**The volume per atom of Li3PO4 (Pmn2_1) as a function of biaxial strain in the (100) plane, and where it hits the target**

The aim is to find the biaxial strain in the (100) plane at which Li3PO4 (Pmn2_1) has a volume per atom of 9.742 Å³, to within 0.020 Å³. The runs use PET-MAD-S 1.6 in UPET 0.3.1. The settings available for the runs are -1.5, -0.75, 0, +0.75 and +1.5 %, and no others.

Run one is at 0 %. It gives 9.558 Å³. The current value is too low. From physics, stretching a crystal usually gives it more volume. That points us to +0.75 %, and the run gives 9.653 Å³. From the last two runs, a linear estimate points to +1.45 %. Rounding to the nearest available setting, we run at +1.5 % and obtain 9.750 Å³. That result is close enough to the target of 9.742 Å³, and we stop after three runs.

For reference, here are all the runs from this search, in the order they were carried out:

| strain (%) | volume per atom (Å³) |
|---|---|
| 0 | 9.558 |
| 0.75 | 9.653 |
| 1.5 | 9.750 |